Which of 13 crystals that contain tellurium has an effective electron mass of 0.169 mₑ, to within 0.030 mₑ? Candidates are calculated one after another with r2SCAN in the unnamed plane-wave code. The band gap of each candidate is known from earlier calculations and is listed below.

| candidate | structure | band gap (eV) |
|---|---|---|
| Cd5TeSe3S | Imm2 | 0.912 |
| Zn2HgTe3 | P1 | 0.501 |
| TaCuAg2Te4 | P-42m | 1.355 |
| NaAlTe2 | I-42d | 2.867 |
| ZnCd4Te5 | Imm2 | 1.219 |
| GaIn3Te2S4 | Cm | 2.048 |
| Zn3Te2Se | Imm2 | 1.588 |
| MgZn5Te3S3 | P31m | 0.715 |
| Be5CdTe6 | P31m | 2.387 |
| Mg4Te3S | Cm | 2.475 |
| MgZnTeSe | Cc | 2.372 |
| Mg5TeSe3S | Imm2 | 2.409 |
| Cd5TeSe2S2 | I-4m2 | 0.931 |

Earlier results for crystals that contain tellurium show that those with a larger band gap mostly have a larger effective electron mass. This trend guides the choice of the next candidate. The first candidate is Zn2HgTe3, whose effective electron mass comes out as 0.097 mₑ. Too low. The search turns to MgZn5Te3S3, whose band gap of 0.715 eV is larger, and finds 0.176 mₑ. This lies within the tolerance around the target of 0.169 mₑ, so this crystal is the one sought. The search required two runs.